Which of 9 crystals that contain silicon has a minimum direct gap of 0.573 eV, within 0.100 eV? Calculations with TPSS in VASP, one candidate at a time, can find out. The atoms sit where a prior relaxation with PBE placed them.

For every candidate, the mean atomic mass is known in advance, as follows.

| candidate | mean atomic mass (u) |
|---|---|
| MgSiN2 (Pna2_1) | 20 |
| TiSiO4 (F-43m) | 23 |
| ZrHfSi2O8 (I-4m2) | 38 |
| ZrSiC2 (P6_3mc) | 36 |
| TaSi2BiO8 (I-4m2) | 48 |
| Cd4SiSnO8 (P2/m) | 52 |
| Si5SnC6 (P3m1) | 28 |
| OsSi (P2_13) | 109 |
| TiSiO4 (Cmmm) | 23 |

Earlier results for crystals that contain silicon show that those with a higher mean atomic mass mostly have a smaller minimum direct gap, which helps guide the choice.

1. A calculation for TiSiO4 (F-43m) opens the search and yields 4.282 eV.
2. Since the value is above the target, Cd4SiSnO8 follows, its mean atomic mass of 52 u being higher. It returns 0.695 eV.
3. Above the target, then. Next in line is OsSi, chosen for its higher mean atomic mass of 109 u, and it gives 0.570 eV.

This is the crystal the search was looking for, found after three runs.